Screening of crystals that contain tantalum by volume per atom

Task: among 16 crystals that contain tantalum, find one with a volume per atom of 26.6 Å³ ± 0.3 Å³. Candidates are calculated one by one with PBE+D3(BJ) in GPAW 26.7.0.

For every candidate the mean atomic mass is known beforehand. It is given below.

```json
[
  {"candidate": "TaNbS4", "structure": "P-3m1", "mean atomic mass (u)": 67},
  {"candidate": "Ta2PdS6", "structure": "C2/m", "mean atomic mass (u)": 73},
  {"candidate": "TaSnTe2S2", "structure": "P-6m2", "mean atomic mass (u)": 103},
  {"candidate": "TaTe2", "structure": "P6_3mc", "mean atomic mass (u)": 145},
  {"candidate": "TaBiI", "structure": "P3m1", "mean atomic mass (u)": 172},
  {"candidate": "Ta2Nb2Se7S", "structure": "Cm", "mean atomic mass (u)": 94},
  {"candidate": "TiTaTe4", "structure": "P-3m1", "mean atomic mass (u)": 123},
  {"candidate": "TaPtSe4", "structure": "P2/m", "mean atomic mass (u)": 115},
  {"candidate": "TaVSe2S2", "structure": "P3m1", "mean atomic mass (u)": 76},
  {"candidate": "TaMo2SnS8", "structure": "P-6m2", "mean atomic mass (u)": 62},
  {"candidate": "TaTe2", "structure": "P6_3/mmc", "mean atomic mass (u)": 145},
  {"candidate": "TiTaS4", "structure": "P-6m2", "mean atomic mass (u)": 60},
  {"candidate": "ScTaCl8", "structure": "P2", "mean atomic mass (u)": 51},
  {"candidate": "TaMoTe2S2", "structure": "P3m1", "mean atomic mass (u)": 99},
  {"candidate": "TaSeS", "structure": "P3m1", "mean atomic mass (u)": 97},
  {"candidate": "TaPt2Se2S4", "structure": "P-3m1", "mean atomic mass (u)": 95}
]
```

The selection was guided by earlier results for crystals that contain tantalum, according to which those with a higher mean atomic mass mostly have a larger volume per atom.

The search begins with TaSnTe2S2, which gives 23.2 Å³.

Since the result is too low, TaTe2 (P6_3mc) follows, its mean atomic mass being higher at 145 u. It gives 25.1 Å³.

To raise the value, TaBiI is calculated (mean atomic mass 172 u, higher): 26.5 Å³.

This crystal is the one sought, and the search ends here.